This record addresses the following question: at which pressure does the maximum zone-centre phonon frequency without LO shift of AlS (P6_3/mmc) reach 500.52 cm⁻¹, within 2.00 cm⁻¹? The answer is determined by calculations with rVV10 in VASP 6.6.1. The search is restricted to the computed settings, namely 0, 1.5, 3 and 6 GPa.

At 1.5 GPa, the initial calculation yields 490.48 cm⁻¹. The result lies below the target. To establish the direction, a second calculation is performed at 3 GPa, which yields 499.57 cm⁻¹. The search therefore ends, having required two runs in total.